Biaxial strain in its plane as a control on the film height of WMoSe2S2 (single layer)

We ask at which biaxial strain in its plane the film height of WMoSe2S2 (single layer) reaches 3.352 Å, within 0.004 Å, and answer this with calculations using SevenNet-l3i5+D3(BJ) in SevenNet. Runs are available at 0, +0.75, +1.5 and +2.25 % and at no other settings.

A first run at 0 % returns 3.436 Å.

With the first run at the edge of the range and its value too high, every remaining candidate lies on one side. The search turns to +0.75 % and obtains 3.409 Å.

A linear estimate places the target at about +2.33 %. Taking the nearest available setting, +2.25 %, we obtain 3.352 Å.

This meets the target of 3.352 Å within the tolerance, so no further runs are needed.

The following table collects each run in turn, from first to last.

| strain (%) | height (Å) |
|---|---|
| 0 | 3.436 |
| 0.75 | 3.409 |
| 2.25 | 3.352 |